Which of 14 point defects in crystals that contain titanium has a change in volume per atom of 3.432 %, within 0.200 %? I calculate the change in volume per atom with EAM in LAMMPS 22 Jul 2025, one candidate at a time.

From earlier calculations I already have the distance to the site's neighbours for every candidate:

| candidate | crystal structure | defect | mean distance to neighbours (Å) |
|---|---|---|---|
| TiTaMo2 | Heusler | Mg-doped, cell of 32 atoms | 2.8167 |
| TiFe2 | P6_3/mmc | 12.5% Mo | 2.5031 |
| TiNi | P2_1/m | 12.5% Ag, −1.5% biaxial strain in the (010) plane | 2.7429 |
| TiPt8 | I4/mmm | 4.17% Au | 2.7964 |
| TiPt3 | Cmmm | 25% Zr, −0.5% biaxial strain in the (110) plane | 2.8519 |
| Ti2W5 | Fmmm | 12.5% Zr | 2.8138 |
| TiAu4 | I4/m | Cu-doped, cell of 30 atoms | 2.8658 |
| TiMo | CsCl type | Zr-doped, cell of 32 atoms | 2.8033 |
| TiPt | Pmma | Ag-doped, cell of 32 atoms | 2.8664 |
| ZrTi2 | P-6m2 | Ta-doped, cell of 36 atoms | 2.9613 |
| Ti | hcp | Ni-doped, cell of 36 atoms | 2.8812 |
| Ti2PdPt9 | P4/mmm | Ag-doped, cell of 24 atoms | 2.8067 |
| TiAg | P4/nmm | Cu-doped, cell of 32 atoms | 2.8861 |
| TiTaMo6 | P4/mmm | Mg-doped, cell of 32 atoms | 2.7967 |

The choice follows what earlier results show for point defects in crystals that contain titanium, namely that the change in volume per atom tends to fall as the distance to the site's neighbours rises. First I calculate Cu-doped TiAu4 and get −1.022 %. Since this falls short, the next candidate should have a smaller distance to the site's neighbours. I choose TiNi with 12.5% Ag, at 2.7429 Å, and get 2.601 %. The result is below the target. Next is TiFe2 with 12.5% Mo, with a smaller distance to the site's neighbours of 2.5031 Å, which gives 3.568 %. So the answer is TiFe2 with 12.5% Mo, with 3.568 %, reached after three runs.